### Finding the biaxial strain in the (10-10) plane that gives Zr3Al3C5 (P6_3/mmc) a chosen volume per atom

The biaxial strain in the (10-10) plane is varied until the volume per atom of Zr3Al3C5 (P6_3/mmc), calculated with PET-OMat-S in UPET 0.3.1, lies within 0.04 Å³ of 12.03 Å³. The choice is limited to -4.5, -3, -1.5 and 0 %, since runs are possible only there.

At -3 %, the first run gives 11.75 Å³.

The value so far is too low. Since stretching a crystal usually gives it more volume, the next setting is -1.5 %, which gives 12.02 Å³. This is within the tolerance, so the search ends after two runs.